Calculations in VASP with PBEsol give the volume per atom of one candidate at a time. The search covers 8 crystals that contain gallium. The target is 10.391 Å³, within 0.500 Å³.

The mean atomic mass of each candidate is already known:

```
candidate	structure	mean atomic mass (u)
Al2GaBN4	P3m1	24
Ga2InSb3	P3m1	103
Ga7As6P	R3m	69
SrCaTaGaO6	I-4	47
Al2Ga2AsP3	R3m	45
Ga5As2P3	Cm	59
AlGa2InP2N2	Pm	46
GaInBN3	Cm	40
```

For crystals that contain gallium, earlier results help. When the mean atomic mass is higher, the volume per atom is mostly larger as well. The choice follows this trend.

Candidate one is Ga2InSb3. Its calculated volume per atom is 30.601 Å³. Too high. We move to a lower mean atomic mass and pick Al2Ga2AsP3 (45 u). The result is 20.892 Å³. That is too high. So a crystal with a lower mean atomic mass comes next: Al2GaBN4, whose mean atomic mass is 24 u. It gives 9.602 Å³. This falls short. A higher mean atomic mass should help, so GaInBN3 is tried. Its mean atomic mass is 40 u, its result 10.366 Å³. The search ends with GaInBN3. Its value of 10.366 Å³ lies within the tolerance. Total: four runs.